Among 9 crystals that contain boron, find one with a density of states near the Fermi level of 0.584 states/eV per atom (tolerance 0.030 states/eV per atom). Calculations: revPBE in Quantum ESPRESSO 7.5, one candidate per run.

Here are the candidates with their mean nearest-neighbour distance, taken from earlier calculations:

| candidate | mean nearest-neighbour distance (Å) |
|---|---|
| Ti6SiSnB (P-6) | 2.531 |
| Hf6SiSnB (P-6) | 2.689 |
| Sc6SiSnB (P-6) | 2.717 |
| TaAlB4 (Pmmm) | 1.962 |
| VAlB4 (Pmmm) | 1.928 |
| NbB2 (P6/mmm) | 2.015 |
| NbAlB4 (Pmmm) | 1.963 |
| Cr6SiSnB (P-6) | 2.311 |
| Zr6SiSnB (P-6) | 2.727 |

Earlier results for crystals that contain boron show that a larger mean nearest-neighbour distance mostly goes with a higher density of states near the Fermi level, which guides the choice here.

First up: TaAlB4, giving 0.203 states/eV per atom. Fell short. Next, Cr6SiSnB, whose mean nearest-neighbour distance is larger at 2.311 Å, gives 0.969 states/eV per atom. Since the value is too high, the next candidate is NbB2, whose mean nearest-neighbour distance is smaller (2.015 Å). Result: 0.360 states/eV per atom. The search stops here with no candidate found. Both the data so far and the guiding rule point to a mean nearest-neighbour distance between 2.015 Å and 2.311 Å. No untried crystal has one in that range. The closest after three runs was the value for NbB2, 0.360 states/eV per atom.